Our aim was to tune the biaxial strain in the (10-10) plane until the effective hole mass of Lu3CuTe2S3 (P-62m) came within 0.008 mₑ of 0.530 mₑ. All runs were done in SIESTA with PBEsol+D3. The geometries were relaxed first, using PBE, and then kept fixed for these calculations. The calculations could be done at -3, -1.5, 0 and +1.5 % only.

The run at −1.5 % comes out at 0.583 mₑ. This is too high, and one run cannot tell us which way to go, so we tried 0 % next. It gives 0.650 mₑ. A straight line through the last two runs reaches the target at about −2.7 %. The nearest setting we can use is −3 %, and it gives 0.534 mₑ. That lies within the tolerance of the target, so no more runs are needed.